**NbAlO4 (Cmmm): finding the share of Nb replaced by Ta that gives a wanted lattice parameter a**

We looked for the share of Nb replaced by Ta at which the lattice parameter a of NbAlO4 (Cmmm) comes to 6.3839 Å, allowing a tolerance of 0.0004 Å. Each run used PBEsol in VASP. Bear in mind that we can only look at 0, 25, 50, 75 and 100 %, since those are the settings for which runs can be done here.

The first run, at 100 %, gives 6.3899 Å. The first run sat at one end of the available settings and its value came out too high. That leaves only the settings on one side, so the next run uses 50 %, which gives 6.3853 Å. A straight-line estimate through the last two runs lands at about 35 %. Since 25 % is the nearest available setting, that was run next, giving 6.3831 Å. Here the available settings are simply too coarse. The target of 6.3839 Å falls between neighbouring settings 25 % and 50 %, and neither result is within the tolerance. Interpolating in a straight line gives about 34 %. The closest actual result is 6.3831 Å, for 25 %.